This search aims to find the strain along [001] under uniaxial stress at which AlN (rock salt) attains a uniaxial stress of -6.34 GPa, to within 0.60 GPa, using MEAM calculations in LAMMPS 22 Jul 2025. Because the runs could be performed only at -1.5, -0.75, +0.75 and +1.5 %, the search for the wanted value is restricted to these settings.

At +0.75 %, the initial run gives 2.70 GPa. The value so far was too high. Because more stretching needs more tensile stress, the next run used -0.75 %, which gave -3.08 GPa. Drawing a straight line through the last two results places the target near -1.60 %. The run at -1.5 %, the nearest possible setting, gives -6.53 GPa. This lies within the tolerance, so the search ends here.